The mean nearest-neighbour distance of crystals of space group P3m1 that contain sulfur and the search for a target value

Which of 12 crystals of space group P3m1 that contain sulfur has a mean nearest-neighbour distance of 2.3399 Å, within 0.0080 Å? The mean nearest-neighbour distance is calculated with PET-MAD-S 1.6+D3(BJ) in UPET, one candidate at a time. The mean atomic mass of each candidate is already known:

| candidate | mean atomic mass (u) |
|---|---|
| Zn3CdS4 | 55 |
| CdZnS2 | 60 |
| W2MoS6 | 73 |
| SiSeS | 46 |
| Zn4Hg4Te5S3 | 112 |
| W4Se5S3 | 102 |
| WMoTe2SeS | 108 |
| Mo2TeSe2S | 85 |
| ZnCdSeS | 72 |
| ZnCd2SeS2 | 72 |
| MgZn3S4 | 44 |
| W2TeSe2S | 114 |

Within crystals of space group P3m1 that contain sulfur, mean atomic mass and mean nearest-neighbour distance mostly rise together in earlier results, with a higher mean atomic mass giving a larger mean nearest-neighbour distance. This guides which candidate comes next.

Calculated first, W4Se5S3 gives a mean nearest-neighbour distance of 2.4789 Å.

Too high, so the search moves to a lower mean atomic mass. CdZnS2, at 60 u, gives 2.3745 Å.

Linear estimate from the last two results: a mean atomic mass of about 46 u. The closest remaining candidate is SiSeS, at 46 u, giving 2.3679 Å.

That is too high, so a crystal with a lower mean atomic mass comes next: MgZn3S4, with 44 u. It gives 2.3372 Å.

Its result matches the target of 2.3399 Å within the tolerance, and the search stops after four runs.